# Target band gap of Al4SbAs2P (Pm): scan over strain along [001] under uniaxial stress

The question was at which strain along [001] under uniaxial stress the band gap of Al4SbAs2P (Pm) would come to 0.718 eV, with a tolerance of 0.004 eV. Calculations with LDA in CP2K 2026.2 were used to answer it. Runs could be carried out only at 0, +0.8, +1.6 and +2.4 %.

At 0 %, the first calculation gave 0.729 eV. The opening run sat at one end of the range of settings, and its result was too high. That left settings on one side only, and the run at +1.6 % that followed gave 0.682 eV. Since the target fell between the values at 0 % and +1.6 %, we chose +0.8 %, which lies between them, and obtained 0.717 eV. The value fell within the tolerance around the target of 0.718 eV, which ended the search.

For reference, the runs described above are given below in the order in which they were performed.

| strain (%) | band gap (eV) |
|---|---|
| 0 | 0.729 |
| 1.6 | 0.682 |
| 0.8 | 0.717 |